This entry documents a search among 14 crystals that contain strontium for a formation energy of -0.6146 eV/atom (tolerance 0.0900 eV/atom), evaluating candidates individually with PBEsol in VASP. For reference, the volumes per atom of the candidates, taken from earlier calculations, are as follows.

| candidate | volume per atom (Å³) |
|---|---|
| BaSrAl2Pt2 (Pmm2) | 25.509 |
| SrHfBi2Sb2 (Aem2) | 29.216 |
| BaSrZrPbO6 (P4_2/mmc) | 14.830 |
| SrN2 (I4/mmm) | 14.809 |
| Sr3Sb4 (Fdd2) | 33.569 |
| SrCo2P2 (I4/mmm) | 15.895 |
| Sr2ZrGeO6 (Fm-3m) | 12.393 |
| SrAl2H2 (P-3m1) | 16.010 |
| Sr2AgAuO4 (C2/m) | 15.382 |
| SrSnO3 (P6_3/mmc) | 14.962 |
| Sr2SnPbO6 (I4/m) | 13.998 |
| SrHF (P4/nmm) | 16.125 |
| SrHgO2 (Pnma) | 15.601 |
| SrCa3Ti2Pb2O12 (P-4) | 12.638 |

Earlier results for crystals that contain strontium show that those with a larger volume per atom mostly have a higher formation energy. This guides the choice of the next candidate.

The first calculation, for SrSnO3, yields -2.0286 eV/atom. Since the result is below target, BaSrAl2Pt2 is chosen for its larger volume per atom of 25.509 Å³. It gives -0.7024 eV/atom. The result is close enough to -0.6146 eV/atom, so this is the crystal that was looked for. The search took two runs.